# Screening point defects in crystals that contain germanium by change in volume per atom

A change in volume per atom of 2.520 %, within 0.200 %, is sought among 13 point defects in crystals that contain germanium. The change in volume per atom of each candidate is obtained separately from an AM05 calculation in VASP 6.6.1.

The table below lists the distance to the site's neighbours for each candidate, taken from earlier calculations.

| candidate | crystal structure | defect | mean distance to neighbours (Å) |
|---|---|---|---|
| Si3Ge3Sn2 | P3m1 | 16.7% Al, −1.5% biaxial strain in the (0001) plane | 2.52 |
| Ge3Sn | P3m1 | 11.1% P | 2.52 |
| Ge | diamond | 1.85% N | 2.15 |
| Si3Ge | R3m | 8.33% Ga, +1% biaxial strain in the (0001) plane | 2.39 |
| SiGe3 | C2/m | In-doped, cell of 32 atoms | 2.56 |
| Ge2SnTeSe2 | P3m1 | 25% P | 2.71 |
| SiGe2Sn | P3m1 | Ga-doped, cell of 36 atoms | 2.50 |
| SiGe2Pb | P-4m2 | 12.5% Ga | 2.46 |
| SiGe7 | R3m | Al-doped, cell of 32 atoms | 2.46 |
| Si7Ge5 | R3 | Sb-doped, cell of 24 atoms | 2.60 |
| Co2SiGe | P2_1 | 12.5% Sb | 2.67 |
| Mg2Ge | antifluorite | Ca-doped, cell of 24 atoms | 2.83 |
| Ge4Sn | I-4m2 | 12.5% Sb | 2.77 |

For point defects in crystals that contain germanium, earlier calculations indicate that where the distance to the site's neighbours is larger, the change in volume per atom is mostly larger as well. This trend steers the search.

The first candidate is Al-doped SiGe7, with a calculated change in volume per atom of 0.728 %. As the result is too low, the search moves to a larger distance to the site's neighbours and takes In-doped SiGe3 (2.56 Å), which comes out at 1.812 %. A straight line through the last two results puts the target at a distance to the site's neighbours of about 2.63 Å. Of the candidates left, Sb-doped Si7Ge5 comes nearest, at 2.60 Å, and gives 2.093 %. Since the result lies below the target, the next candidate should have a larger distance to the site's neighbours. The crystal Ge2SnTeSe2 with 25% P, with 2.71 Å, gives −5.124 %. Contrary to the rule of thumb, Ge2SnTeSe2 with 25% P took the result further from the target, which shows that the distance to the site's neighbours does not decide the matter alone. The search goes on. To bring the result up, a crystal with a larger distance to the site's neighbours is needed, and Ca-doped Mg2Ge, with a distance to the site's neighbours of 2.83 Å, gives 2.521 %. This meets the target of 2.520 % within the tolerance, so this crystal is the match, after five runs.